A search of crystals of three elements by Debye temperature

I used SevenNet-0 in SevenNet 0.13.0 to find which of 11 crystals of three elements reaches a Debye temperature of 180.1 K. The tolerance was 10.0 K, and each run covered one candidate. Each candidate's mean nearest-neighbour distance is known from earlier calculations, as follows:

| candidate | mean nearest-neighbour distance (Å) |
|---|---|
| Cd2SnSe3 (P-3m1) | 2.9023 |
| ZrHf3Se8 (Amm2) | 2.7266 |
| NdCuO3 (cubic perovskite) | 2.0758 |
| Zr3Nb2N5 (R-3m) | 2.2555 |
| FeCoB2 (Amm2) | 1.9611 |
| Co3NiCu (R3m) | 2.4834 |
| Sc2SiGe (Amm2) | 2.6411 |
| MgCuBi (half-Heusler) | 2.7961 |
| ZnCdO2 (R3m) | 2.0524 |
| YScIn (P3m1) | 3.0958 |
| MgGeO2 (R-3m) | 2.1842 |

Earlier results for crystals of three elements show that those with a larger mean nearest-neighbour distance mostly have a lower Debye temperature. I used that to choose among the candidates.

1. The first candidate is YScIn. Its Debye temperature comes out as 148.5 K.
2. That is too low. So the next candidate has a smaller mean nearest-neighbour distance: MgCuBi, at 2.7961 Å. It gives 176.8 K.

That matches the target of 180.1 K. The search ends with this crystal, after two runs.